Searching crystals that contain lutetium for a target band gap

Among 9 crystals that contain lutetium, I look for a band gap of 2.58 eV within 0.20 eV. Each candidate is calculated in turn with PBEsol in SIESTA 5.4.2. The structures used here had been relaxed beforehand with PBE, a different method. For guidance, the table below gives the known mean atomic mass of each candidate.

| candidate | mean atomic mass (u) |
|---|---|
| LaLuO3 (P3m1) | 72.4 |
| LuInAu2 (Heusler) | 170.9 |
| LuHfNbAl (Pmm2) | 118.3 |
| LuNbO4 (P2_1) | 55.3 |
| LuSbPNF2 (Pmm2) | 63.3 |
| LuScSi2O7 (C2) | 35.3 |
| LuSbN2F2 (P-4m2) | 60.5 |
| LuYO3 (P3m1) | 62.4 |
| LuScO3 (I4/mcm) | 53.6 |

In earlier results for crystals that contain lutetium, candidates with a higher mean atomic mass mostly showed a smaller band gap. I choose the next candidate accordingly.

I start with LuSbN2F2, whose band gap comes out as 0.26 eV.

The value lies below the target, so I select LuScO3, with a lower mean atomic mass of 53.6 u. I find 2.58 eV.

This crystal matches the target of 2.58 eV within the tolerance, so it is the one I was looking for. The search took two runs.